# Search of point defects in crystals that contain sulfur for a crystal of given change in volume per atom

I search 12 point defects in crystals that contain sulfur for a change in volume per atom of 0.81 % ± 0.10 %, calculating one candidate after another with MACE-MPA-0+D3(BJ) in MACE.

Earlier calculations give the distance to the site's neighbours of each candidate:

| candidate | crystal structure | defect | mean distance to neighbours (Å) |
|---|---|---|---|
| MoTeS | R3m | 8.33% As | 2.547 |
| W4Se5S3 | P3m1 | As-doped, cell of 36 atoms | 2.545 |
| MoSeS | P-3m1 | 25% N, −3% biaxial strain in the (0001) plane | 2.021 |
| Mo4Se7S | R3m | N-doped, cell of 24 atoms | 2.005 |
| PtSn2S6 | C2/m | Br-doped, cell of 27 atoms | 2.768 |
| PtSnSe3S | Pm | 12.5% Al | 2.549 |
| ZrTiSeS3 | P3m1 | As-doped, cell of 24 atoms | 2.533 |
| Ga4Te3S | P3m1 | P-doped, cell of 32 atoms | 2.410 |
| W2Se3S | P-3m1 | 16.7% P | 2.394 |
| Al8Se7S | P3m1 | Te-doped, cell of 64 atoms | 2.627 |
| Mo2TeSe2S | P3m1 | 8.33% V | 2.441 |
| Al4TeSeS2 | P3m1 | Ge-doped, cell of 32 atoms | 2.480 |

Among point defects in crystals that contain sulfur, a larger distance to the site's neighbours has mostly gone with a larger change in volume per atom in earlier results. This guides which candidate I try next.

1. The search begins with P-doped Ga4Te3S, with a change in volume per atom of 0.03 %.
2. Since the value falls short, I move to a larger distance to the site's neighbours and choose Te-doped Al8Se7S (2.627 Å). The result is 0.67 %.
3. Drawing a straight line through the last two points, I expect the target at a distance to the site's neighbours of roughly 2.674 Å. I pick Br-doped PtSn2S6 (2.768 Å) and get 2.20 %.

The search closes without a hit. Aiming at 0.81 %, I expected the wanted distance to the site's neighbours to fall between 2.627 Å and 2.768 Å, following the results so far and the search rule. No candidate left untried falls in that range. My closest result was 0.67 %, for Te-doped Al8Se7S.